**Finding the biaxial strain in the (001) plane that gives GaB4P5 (Cm) a target band gap**

We ask at which biaxial strain in the (001) plane the band gap of GaB4P5 (Cm) reaches 0.588 eV, within 0.002 eV. We answer this with PBE+D3(BJ) calculations in GPAW. Structural relaxation preceded these calculations and used PBEsol. Calculations are available only at -1.2, 0, +1.2 and +2.4 %.

Our first run uses -1.2 % and returns 0.409 eV. Starting from the end of the range gives a value that falls short of the target. All remaining settings lie on one side. The next choice is +1.2 %, giving 0.593 eV. The values at -1.2 % and +1.2 % lie on either side of the target. A run at 0 % in between yields 0.581 eV. The closest result, 0.593 eV, comes from +1.2 %. It still lies outside the tolerance. The target of 0.588 eV lies between the results of the neighbouring settings 0 % and +1.2 %. A linear interpolation between them gives about +0.7 %. No setting therefore satisfies the target.